Exercise: find the biaxial strain in the (100) plane for which the density of ZnCdO2 (P-4m2) equals 6.34 g/cm³ to within 0.01 g/cm³. We use r2SCAN, as implemented in the unnamed code. Only the settings -1, -0.5, 0, +0.5 and +1 % are available for the calculations.

Start with a run at +1 %. This gives 6.23 g/cm³. The value so far is too low. We know that stretching a crystal usually lowers its density. This tells us which side to search. The next setting is 0 %, and it gives 6.28 g/cm³. The linear estimate is -1.20 %. Of the available settings, -1 % is nearest. It yields 6.34 g/cm³. The tolerance is met. The search took three runs.